Calculations with PBEsol in the unnamed code were used to determine at which biaxial strain in the (001) plane the volume per atom of CuPd (CsCl type) came to 13.12 Å³, within 0.01 Å³. Runs were possible at -2.4, -1.2, 0, +1.2 and +2.4 % and at no intermediate or further settings.

The first run, at 0 %, gave 12.99 Å³. Because stretching a crystal usually gives it more volume, and the value obtained so far was too low, the appropriate next setting was +2.4 %. It gave 13.12 Å³. Since this fell within the tolerance, the search stopped after two runs.